Which of 13 crystals that contain cadmium has a volume per atom of 28.6 Å³, within 0.6 Å³? The volume per atom is calculated for one candidate at a time, with PBE in VASP 6.6.1.

The mean atomic mass of each candidate is already known:

| candidate | mean atomic mass (u) |
|---|---|
| Mg4Cd2P2I5Cl (I4/mmm) | 75.28 |
| ZnCdSe2 (R-3m) | 83.93 |
| Cd2Hg2TeS3 (P3m1) | 106.22 |
| Zn3CdSeS3 (Cm) | 60.46 |
| Cd3SeC (Pmmm) | 85.64 |
| Mg2CdBiCl3 (P4/mmm) | 68.05 |
| Mn3Zn2CdTe6 (P312) | 97.80 |
| Cd5PbTe6 (C2/m) | 127.90 |
| Ba2ZnCdSe2O2 (Pm) | 80.30 |
| Cd2PI (R-3m) | 95.67 |
| Ta2Cd2O7 (Fd-3m) | 63.52 |
| Zn2CdO3 (R3) | 48.53 |
| CdPbS2 (Pmn2_1) | 95.93 |

For crystals that contain cadmium, earlier results help. When the mean atomic mass is higher, the volume per atom is mostly larger as well. The choice follows this trend.

We start with Cd5PbTe6. The result is 29.9 Å³. That is too high. So a crystal with a lower mean atomic mass comes next: Cd2Hg2TeS3, whose mean atomic mass is 106.22 u. It gives 28.9 Å³. Close enough. This is the crystal with a result near 28.6 Å³, and no more candidates are needed.